Which of 10 crystals that contain tin has a bulk modulus of 66.06 GPa, within 4.00 GPa? Calculations in UPET with PET-MAD-S 1.6 answer this, one candidate after another.

The following table lists the formation energy of the candidates. Each value is taken from earlier calculations.

```
candidate      structure  formation energy (eV/atom)
BeSn2PbAs4           I-4                     -0.0173
Si3Ge2SnC2            Cm                      0.4364
CdHg2SnS4           Pmmm                     -0.3508
PdSnS             Pca2_1                     -0.5482
Si8GeSnC10            P1                     -0.1272
Si2Ge3Sn          Cmc2_1                      0.0442
GeSn5C4              R3m                      0.7162
Si4GeSnPbC5           Pm                      0.3653
HfW2SnSe8           C2/m                     -0.6169
Zn3Sn2PbAs5P  I2_12_12_1                     -0.2116
```

Earlier results for crystals that contain tin show a pattern. Those with a higher formation energy mostly have a higher bulk modulus. This guides our choice among them.

First, HfW2SnSe8 is calculated. Its bulk modulus is 34.63 GPa.

The result is too low. The search moves to a higher formation energy. The next candidate is CdHg2SnS4, at -0.3508 eV/atom. It yields 67.85 GPa.

This crystal meets the target within the tolerance. No further candidates are needed.